This section asks which of 12 crystals of two elements reaches a maximum zone-centre phonon frequency without LO shift of 132.6 cm⁻¹, to within 4.0 cm⁻¹. Candidates are calculated one by one with HSE12 in the unnamed code.

The following table lists the mean atomic mass, which is known for every candidate.

```
candidate           mean atomic mass (u)
Y2Se3 (P-3m1)                         83
Y2S3 (P-3m1)                          55
Pt4Mo (I4/m)                         175
AgPt (P4/nmm)                        151
Ag5Sn (R32)                          110
Ga2Te5 (I4/m)                        111
NbRh3 (Cu3Au type)                   100
TiPd (Pmma)                           77
PtRu (P4/nmm)                        148
Au5Sn (R32)                          184
PtRh (P4/nmm)                        149
AuSn (NiAs type)                     158
```

Within crystals of two elements, earlier results show a trend. Those whose mean atomic mass is higher mostly have a maximum zone-centre phonon frequency without LO shift that is lower. This trend guides which candidate is taken next.

The search starts with AuSn, which gives 156.1 cm⁻¹. Since the result lies above the target, a crystal with a higher mean atomic mass is taken next: Pt4Mo, at 175 u, which gives 179.2 cm⁻¹. The rule of thumb fails for Pt4Mo, whose result moved away from the target. The mean atomic mass does not determine everything. Since the result is too high, Au5Sn is chosen next for its higher mean atomic mass of 184 u. It yields 131.5 cm⁻¹. This crystal is therefore the one that was sought.